Which of the crystals of three elements has the wanted band gap

This entry records a search among 11 crystals of three elements for a band gap of 12.32 eV, within 0.30 eV. I run GLLB-SC in GPAW for one candidate at a time. The geometries come from an earlier relaxation with PBEsol.

Each candidate is listed with its mean atomic mass, known beforehand.

```
candidate	structure	mean atomic mass (u)
RbAuTe	Pmma	136.68
CaMg2Bi2	P-3m1	101.33
ZrHf3O8	I-42m	62.89
Zn3TeS2	R3	64.64
BaCa2As2	Cmc2_1	73.47
BaSrF4	P4/mmm	50.16
WSnO5	Pmc2_1	54.65
BiSbTe3	C2	142.71
Ba3CdF8	Pm-3m	56.37
Ga4Te3Se3	C2	89.86
Sc2InN3	P3m1	41.13
```

In earlier results for crystals of three elements, the mean atomic mass and the band gap mostly move in opposite directions, with a higher mean atomic mass usually meaning a smaller band gap. This guides my choice.

The first run, on CaMg2Bi2, gives 1.44 eV. That is too low, so I take a crystal with a lower mean atomic mass: BaSrF4, with 50.16 u. It gives 12.16 eV. The result is close enough to 12.32 eV, which makes this the crystal I was after.